# A target effective hole mass among crystals that contain scandium

The aim is to find, among 9 crystals that contain scandium, one with an effective hole mass of 0.43 mₑ to within 0.05 mₑ. Each candidate was calculated in turn with PBEsol in Quantum ESPRESSO. For each candidate, the minimum direct gap from earlier calculations is as follows:

```
candidate,minimum direct gap (eV)
ScInN2 (Pmc2_1),2.2
Sc2HfSiO7 (Cm),4.7
YScInN3 (C2/m),1.5
ScGa5N6 (Cm),2.2
Sc2AlN3 (Immm),1.5
ScZn2CuS4 (I-42m),1.9
Sc2SeSO (P6_3mc),1.3
MgScGaO4 (R3m),3.3
ScHf2TaO8 (I-4),4.0
```

The choice is guided by earlier results for crystals that contain scandium: in these, a larger minimum direct gap usually comes with a larger effective hole mass.

Starting with YScInN3, we obtain 0.57 mₑ. The value is too high, so the next candidate, Sc2SeSO, has a smaller minimum direct gap (1.3 eV). It yields 0.43 mₑ. This meets the target of 0.43 mₑ, so it is the crystal in question.